Finding the biaxial strain in the (001) plane that gives NiPdGe2 (Pmn2_1) the mean nearest-neighbour distance I want

The aim is to locate the biaxial strain in the (001) plane for which the mean nearest-neighbour distance of NiPdGe2 (Pmn2_1) comes to 2.4216 Å within 0.0004 Å, using r2SCAN in VASP 6.6.1. Runs are only possible at 0, +0.75, +1.5 and +2.25 %, so the answer has to come from one of those settings.

The first run, at 0 %, gives 2.4135 Å. The value so far is too low, and since stretching a crystal usually moves its atoms apart, the next setting to try is +0.75 %, which gives 2.4158 Å. Following a linear estimate based on the last two runs, the target lies near +2.64 %. The nearest available choice, +2.25 %, gives 2.4215 Å. The result is within the tolerance, which ends the search after three runs.